### Screening crystals that contain molybdenum for a desired minimum direct gap

The question considered here is which of 8 crystals that contain molybdenum reaches a minimum direct gap of 2.82 eV to within 0.10 eV. Calculations in GPAW 26.7.0 with HSE06@PBE address it, candidate by candidate. The calculations were performed on crystal structures that had first been relaxed with r2SCAN. Each candidate is listed below together with its mean atomic mass, which is already known.

| candidate | structure | mean atomic mass (u) |
|---|---|---|
| CaMoO4 | I4_1/a | 33.3 |
| WMoO6 | Cmm2 | 47.0 |
| Li2MoGeO6 | R-3 | 27.8 |
| KAlMo2O8 | P-3m1 | 32.2 |
| MoTeO6 | P4/mbm | 39.9 |
| W3MoO12 | Pmm2 | 52.5 |
| W3MoO12 | Pmmm | 52.5 |
| W3MoO12 | I4mm | 52.5 |

For crystals that contain molybdenum, previous results suggest that the mean atomic mass and the minimum direct gap tend to move in opposite directions: those with a higher mean atomic mass mostly have a smaller minimum direct gap. This serves as a guide in the present search.

For W3MoO12 (Pmmm), the first crystal considered, the minimum direct gap comes out as 1.97 eV. This value is too low, so a crystal with a lower mean atomic mass is considered next: WMoO6, whose mean atomic mass is 47.0 u. It gives 2.76 eV. The deviation from the target lies within the tolerance. This crystal is accordingly the one sought, found after two runs.